# Finding a crystal with the wanted effective hole mass among crystals that contain sodium

I looked for a crystal among 12 crystals that contain sodium with an effective hole mass of 1.83 mₑ, give or take 0.08 mₑ. Each candidate was calculated in turn with PBEsol in VASP.

Earlier calculations already give the minimum direct gap for all candidates. Here they are:

| candidate | structure | minimum direct gap (eV) |
|---|---|---|
| Na3Li3I2Cl4 | P2/m | 3.0 |
| NaTlO | P6_3mc | 1.6 |
| Na2CuP | Cmcm | 0.7 |
| NaSbO2 | C2/c | 1.3 |
| NaAsTeSe | P3m1 | 0.7 |
| NaBiTe2 | R3m | 1.2 |
| Na2Be2SbAs | P-6m2 | 0.9 |
| Na3LiAl4O8 | C2 | 3.8 |
| KNa4LiSb2 | R-3m | 0.5 |
| Na3SbO4 | I-43m | 2.4 |
| Na2Te3 | Cmce | 0.6 |
| NaAg2IBr2 | P3m1 | 1.2 |

In earlier results for crystals that contain sodium, the effective hole mass is mostly larger when the minimum direct gap is larger. This trend guides the choice.

1. I began with KNa4LiSb2 and got 0.41 mₑ.
2. That is too low, so next is a crystal with a larger minimum direct gap: Na3SbO4, with 2.4 eV. It gives 2.22 mₑ.
3. Too high. I moved to NaTlO, whose minimum direct gap is smaller at 1.6 eV, and got 1.53 mₑ.

After three runs, the search ends without a match. Going by the results so far and the rule I used to pick candidates, the crystal I am after should have a minimum direct gap between 1.6 eV and 2.4 eV, but none of the untried candidates falls in that range. The closest I got was NaTlO, at 1.53 mₑ.